At what share of Te replaced by S does Bi2Te3 (single layer) reach a mean nearest-neighbour distance of 2.9845 Å, to within 0.0200 Å? Calculations with PET-MAD-S 1.6+D3(BJ) in UPET answer this. Only the settings 0, 16.7, 50, 83.3 and 100 % are available for runs.

We start at 83.3 %, which gives 2.7907 Å. That falls short of the target. To find out which way to go, we add a run at 100 %, and it gives 2.7712 Å. The last step went the wrong way, so the next run is at 50 %, on the other side. It gives 2.8456 Å. Since the last step fell short of the target while moving the right way, we continue to 16.7 %. The result is 2.9872 Å. This meets the target of 2.9845 Å within the tolerance, so no further runs are needed.

For reference, all runs are set out here in chronological order.

```
share replaced (%)  mean nearest-neighbour distance (Å)
83.3                                             2.7907
100                                              2.7712
50                                               2.8456
16.7                                             2.9872
```